**Steering ZrTaWN3 (P3m1) towards a target lattice parameter c through the pressure**

Our target is a lattice parameter c of 7.579 Å for ZrTaWN3 (P3m1), within 0.006 Å, and the setting to vary is the pressure. Each run is a PBEsol calculation in GPAW 26.7.0. The calculations can only be run at a fixed set of settings, however: 0, 5, 10 and 20 GPa.

Starting at 0 GPa, we obtain 7.615 Å.

Because pressure usually shortens the lattice parameters, a value that is too high points towards 10 GPa. Running that setting yields 7.550 Å.

A straight line through the last two runs reaches the target at about 5.5 GPa. The nearest available setting is 5 GPa, which gives 7.581 Å.

That is within the tolerance, so the search stops here.